**Matching a required volume per atom within crystals that contain arsenic**

A volume per atom of 25.42 Å³, to within 0.60 Å³, is sought among 11 crystals that contain arsenic. One candidate at a time is calculated with SevenNet-l3i5 in SevenNet. The following table gives the mean atomic mass, already known, for every candidate.

| candidate | structure | mean atomic mass (u) |
|---|---|---|
| In4Sb3As | P3m1 | 112 |
| In4As3P | P-43m | 89 |
| Na4Zn4Sb2AsP | I4mm | 59 |
| In4Sb3As | Amm2 | 112 |
| ZnSnAs2 | P-4m2 | 83 |
| GaInAsN | I2_12_12_1 | 68 |
| GaIn2AsN4 | I-4 | 54 |
| Al2InSb2As | P3m1 | 81 |
| Al4In4SbAs3P4 | Cm | 65 |
| Ga2In2SbAs3 | Cm | 89 |
| AlGaIn3As5 | Cm | 82 |

The choice is guided by earlier results for crystals that contain arsenic, in which the volume per atom is mostly larger where the mean atomic mass is higher.

The search is begun with Ga2In2SbAs3, for which 28.14 Å³ is obtained. As the value lies above the target, Al2InSb2As is selected, having a lower mean atomic mass of 81 u. It gives 30.12 Å³. Contrary to the rule of thumb, the result for Al2InSb2As moved away from the target. The mean atomic mass is therefore not a sufficient guide, and the search is continued. Since the result is too high, a lower mean atomic mass is required. The candidate Al4In4SbAs3P4 (65 u) gives 25.70 Å³. The target, 25.42 Å³, is met by this crystal, which is therefore the one sought.